### The mean nearest-neighbour distance of crystals that contain yttrium and a search for a set value

There are 8 crystals that contain yttrium to choose from. We want one with a mean nearest-neighbour distance of 2.15 Å, give or take 0.03 Å. We calculate one candidate at a time with LDA in VASP. Below is the known mean atomic mass for each candidate.

```
candidate	structure	mean atomic mass (u)
YCu4Pt	F-43m	90
LaYAl2O6	P4/mmm	38
YGa5N6	P3m1	43
YSc2In2N5	I4mm	48
YAlO3	P3m1	33
YInCu4	F-43m	76
LaY2BiSe4	P4/mmm	105
YGaPt	P-62m	118
```

Earlier results for crystals that contain yttrium show a trend. Those with a higher mean atomic mass mostly have a larger mean nearest-neighbour distance. I used this to choose the next candidate.

1. Our first candidate is YGa5N6, with a calculated mean nearest-neighbour distance of 1.95 Å.
2. The result is below the target. The next candidate should have a higher mean atomic mass. We choose YInCu4, at 76 u. It gives 2.63 Å.
3. A straight line through the last two results puts the target at a mean atomic mass of about 53 u. Of the crystals left, YSc2In2N5 comes closest, at 48 u. It gives 2.24 Å.

The search ends here without a match. From the results so far and the search rule, the wanted crystal should have a mean atomic mass between 43 u and 48 u. None of the untried candidates has a mean atomic mass in this range. The closest result was that of YSc2In2N5, with 2.24 Å.